### Screening crystals that contain boron by effective hole mass

Which of 14 crystals that contain boron has an effective hole mass of 3.751 mₑ, within 0.100 mₑ? The effective hole mass is calculated with mBJ in VASP 6.6.1, one candidate at a time. The structures had been relaxed with PBEsol before these calculations.

For each candidate, the minimum direct gap is known from earlier calculations:

| candidate | minimum direct gap (eV) |
|---|---|
| InBN2 (P3m1) | 1.53 |
| B3SbAsP (P3m1) | 2.00 |
| AlGa2BN4 (Pm) | 3.98 |
| Al5B2P7 (Imm2) | 1.65 |
| BPO4 (I-4) | 10.32 |
| KBe2BO3F2 (R32) | 10.14 |
| AlGaBN3 (P3m1) | 4.20 |
| Al2BP3 (I-4m2) | 1.77 |
| GaBN2 (R3m) | 4.17 |
| GaIn2BAs4 (I-4) | 1.25 |
| BN (zinc blende) | 10.33 |
| RbBe2BO3F2 (R32) | 9.91 |
| AlGa2BAs4 (Pm) | 0.85 |
| Ga2BP3 (I-4m2) | 1.44 |

Among crystals that contain boron, a larger minimum direct gap has mostly gone with a larger effective hole mass in earlier results, and the search uses this as a guide. Candidate 1, Al2BP3, yields 0.405 mₑ. To bring the value up, KBe2BO3F2 is chosen for its larger minimum direct gap of 10.14 eV. It yields 3.876 mₑ. Joining the last two results by a straight line gives a minimum direct gap of roughly 9.84 eV. Among those left, RbBe2BO3F2 is nearest at 9.91 eV. It yields 3.709 mₑ. The search therefore ends: this is the crystal sought.